Here the aim is to adjust the strain along [11-20] under uniaxial stress until the effective hole mass of Cs2LiLuCl6 (R-3m) comes within 0.020 mₑ of 1.330 mₑ. Each run is a calculation with PBE in SIESTA. The crystal structures used here had previously been relaxed with LDA. Only the settings -1.2, 0, +1.2 and +2.4 % are available for the calculations.

Our starting point is +2.4 %, which gives 1.633 mₑ. Since the first run sat at the edge of the available settings and its value was too high, the remaining settings all lie on one side. Of these, +1.2 % is tried next and gives 1.605 mₑ. Since the last step brought us closer without reaching the target, we continue in the same direction to 0 %. The result is 1.596 mₑ. The direction was correct, but the target has not yet been reached. Continuing to −1.2 %, we obtain 1.317 mₑ. The result, 1.317 mₑ at −1.2 %, is close enough to 1.330 mₑ, and the search ends here after four runs. Interpolating between the calculated points, we expect exactly 1.330 mₑ at about −1.14 %.